Goal: among 12 crystals of two elements, find one with a transverse speed of sound of 6.65 km/s within 0.20 km/s. Each candidate is calculated in turn with PET-OMAD-S using UPET. The volume per atom of each candidate is known from earlier calculations, as listed below.

| candidate | structure | volume per atom (Å³) |
|---|---|---|
| Au2Bi | cubic Laves | 20.8 |
| ZrBe5 | P6/mmm | 10.2 |
| InAs | NiAs type | 23.0 |
| MgB2 | P6/mmm | 9.5 |
| Al3Pd5 | Cmmm | 14.1 |
| Li3As | Cu3Au type | 14.7 |
| Al3Cu | R-3m | 14.7 |
| RhSe2 | Pa-3 | 17.9 |
| Al3Ag | Cmmm | 16.3 |
| SrPb3 | Cu3Au type | 30.2 |
| SnTe | R3m | 31.0 |
| BeF2 | P3_121 | 11.4 |

Earlier results for crystals of two elements show that those with a larger volume per atom mostly have a lower transverse speed of sound. This guides the choice. For Al3Ag, the first candidate, the transverse speed of sound is 2.51 km/s. With the value too low, MgB2 is tried next for its smaller volume per atom of 9.5 Å³. Result: 6.74 km/s. That matches the target of 6.65 km/s, so this is the crystal the search was looking for. Total: two runs.